## A search of films with (111) faces for a given density of states near the Fermi level

Target: a density of states near the Fermi level of 0.32 states/eV per atom, within 0.06 states/eV per atom, among 14 films with (111) faces. Method: PBEsol in SIESTA, one candidate per run. Before the search starts, the mean nearest-neighbour distance of the candidates is already available from earlier calculations. The values are collected here.

| candidate | crystal structure | film | mean nearest-neighbour distance (Å) |
|---|---|---|---|
| La3Mg(111) | – | 9 Å, La at the surface | 3.49 |
| Ni(111) | fcc | 12.0 Å | 2.43 |
| NiRu2(111) | – | 13 Å, Ni at the surface | 2.55 |
| Ni2Pd3(111) | – | 11 Å, Ni at the surface | 2.57 |
| Au(111) | fcc | 21.2 Å | 2.90 |
| PdSe2(111) | Pa-3 | 10.9 Å | 2.53 |
| Nb(111) | bcc | 6.6 Å | 2.67 |
| In2Au(111) | antifluorite | 15.1 Å | 2.85 |
| Sn(111) | fcc | 8.2 Å | 3.18 |
| LaMgPt2(111) | – | 9 Å, Pt at the surface | 2.77 |
| RhRu2(111) | – | 13 Å, Rh at the surface | 2.63 |
| Co2Pd3(111) | – | 11 Å, Co at the surface | 2.56 |
| Cd(111) | – | 13 Å, Cd at the surface | 3.08 |
| PdRu2(111) | – | 13 Å, Pd at the surface | 2.61 |

A guide for the search comes from earlier results for films with (111) faces. Within this group, a larger mean nearest-neighbour distance mostly goes with a lower density of states near the Fermi level.

Candidate 1 is PdSe2(111), giving 0.69 states/eV per atom. Because the last result exceeds the target, LaMgPt2(111) is taken next for its larger mean nearest-neighbour distance of 2.77 Å. Its result is 0.64 states/eV per atom. The value is too high, so the search turns to a larger mean nearest-neighbour distance: Au(111), at 2.90 Å, gives 0.29 states/eV per atom. The deviation is within the tolerance. The crystal sought has therefore been found after three runs.